## Crystals of space group Cm: search for a crystal with the required effective electron mass

Calculations with r2SCAN in VASP were run one candidate at a time to find which of 9 crystals of space group Cm gives an effective electron mass of 0.32 mₑ within 0.02 mₑ.

Values of band gap for all candidates, taken from previous calculations, were as follows.

| candidate | band gap (eV) |
|---|---|
| SnPbBiSbCl2O4 | 2.04 |
| Sr4IBr7 | 4.67 |
| HfGa4Si2GeO14 | 3.59 |
| HfIn4Si2GeO14 | 3.11 |
| Al3Ga3Sb2As4 | 1.04 |
| MgSiGeSnN4 | 1.33 |
| Si4GeSnC6 | 1.28 |
| ScIn3N4 | 1.05 |
| LaAl2Bi5O12 | 2.92 |

For crystals of space group Cm, earlier results indicated that the effective electron mass was mostly larger where the band gap was larger. The search made use of this.

A first calculation for MgSiGeSnN4 returned 0.60 mₑ. To bring the value down, a smaller band gap was needed. Al3Ga3Sb2As4, at 1.04 eV, was calculated and returned 0.10 mₑ. By linear estimate, the target corresponded to a band gap of about 1.17 eV. Si4GeSnC6 was the closest remaining match at 1.28 eV and gave 0.31 mₑ. This crystal fulfilled the target, 0.32 mₑ, and the search ended after three runs.